We look for a crystal with an ionisation energy of 3.64 eV, within 0.07 eV, among 9 films that contain scandium. Candidates are calculated one at a time with r2SCAN, using VASP 6.6.1.

For each candidate, the band gap has been calculated before. These values are collected in the table below.

| candidate | crystal structure | film | band gap (eV) |
|---|---|---|---|
| Y2ScAlO6(11-20) | P-6m2 | 7.1 Å | 3.690 |
| ScGaO3(001) | Pnma | 7.5 Å | 3.424 |
| ScAl3N4(11-20) | P3m1 | 4.8 Å | 2.331 |
| Sc3In2N5(010) | Immm | 9.1 Å | 1.674 |
| ScAlN2(010) | Pna2_1 | 13.7 Å | 3.055 |
| Sc3AlN4(010) | C2/m | 4.6 Å | 0.664 |
| ScGaN2(11-20) | P3m1 | 10.1 Å | 2.262 |
| ScAlIn2N4(010) | Cm | 3.4 Å | 2.056 |
| YSc2InN4(100) | I4/mmm | 4.6 Å | 1.497 |

Earlier results for films that contain scandium show that those with a larger band gap mostly have a higher ionisation energy. This guides the choice of candidates.

The search begins with ScGaO3(001). Its ionisation energy is 6.81 eV.

Since the value is too high, the next choice is Sc3AlN4(010), with a smaller band gap of 0.664 eV. The result is 3.67 eV.

This crystal meets the requirement, and the search ends here.